The question here is at which pressure the lattice parameter a of Ir (fcc) reaches 3.8166 Å, within 0.0020 Å. Calculations with PBEsol in VASP 6.6.1 are used to answer it. Calculations are available only at the following settings: 0, 2.5, 5 and 10 GPa.

At 2.5 GPa, the first run gives 3.8252 Å.

With the result too high, we can rely on a simple physical fact: pressure usually shortens the lattice parameters. The setting that this suggests next is 5 GPa, and it gives 3.8174 Å. This is within the tolerance, so the search ends here after two runs.